To find the crystal among 13 crystals of space group R3m that contain nitrogen whose density is 5.182 g/cm³, within 0.200 g/cm³, the candidates were calculated one by one with UPET at the PET-OMAD-S level.

The following table gives the mean atomic mass of each candidate, which was known before the search.

| candidate | mean atomic mass (u) |
|---|---|
| B3Sb2N5 | 34.60 |
| ZrHfTi2N4 | 52.68 |
| AgCSN | 41.49 |
| Si4GePbN8 | 36.02 |
| Sc2In2BN5 | 40.04 |
| Zr3VC2N2 | 47.08 |
| Al3Ga2AsN4 | 35.13 |
| GaBN2 | 27.14 |
| GaB4P2N3 | 21.69 |
| NaSeCN | 31.99 |
| Sc4In3N7 | 44.45 |
| Nb3VC2N2 | 47.71 |
| VMo2Si2N5 | 36.90 |

Since earlier results for crystals of space group R3m that contain nitrogen show that a higher mean atomic mass generally comes with a higher density, this was used as a guide in the search. The first candidate is GaB4P2N3, whose density comes out as 3.894 g/cm³. Since the result is too low, I chose a crystal with a higher mean atomic mass next, namely GaBN2 (27.14 u), and it gives 5.259 g/cm³. This is close enough to the target of 5.182 g/cm³, so this crystal is the one that was sought, found after two runs.